Among 8 crystals that contain zirconium, we look for one with a maximum zone-centre phonon frequency without LO shift of 930 cm⁻¹, to within 10 cm⁻¹. Each candidate is calculated in turn, with MACE-MPA-0 in MACE.

Here are the candidates with their known mean atomic mass:

<table>
<tr><th>candidate</th><th>structure</th><th>mean atomic mass (u)</th></tr>
<tr><td>Zr2HfSnSe8</td><td>I-4</td><td>92.62</td></tr>
<tr><td>ZrHfCN</td><td>P3m1</td><td>73.93</td></tr>
<tr><td>Zr3Si2O10</td><td>C2/m</td><td>32.66</td></tr>
<tr><td>Lu4ZrSe4O4</td><td>C2/m</td><td>90.08</td></tr>
<tr><td>Sr2ZrHfO6</td><td>P2_1/c</td><td>54.09</td></tr>
<tr><td>ZrTa3C4</td><td>P2_1/m</td><td>85.26</td></tr>
<tr><td>ZrTaSi2</td><td>Pm</td><td>82.09</td></tr>
<tr><td>Zr2Pb3O7</td><td>I4/mmm</td><td>76.34</td></tr>
</table>

Among crystals that contain zirconium, a higher mean atomic mass mostly goes with a lower maximum zone-centre phonon frequency without LO shift, according to earlier results. That helps us pick the next candidate. First up is Zr2HfSnSe8, with a maximum zone-centre phonon frequency without LO shift of 202 cm⁻¹. Since the result is below the target, we pick Zr3Si2O10, with a lower mean atomic mass of 32.66 u. Result: 934 cm⁻¹. That matches 930 cm⁻¹ within the tolerance, so this crystal is our answer.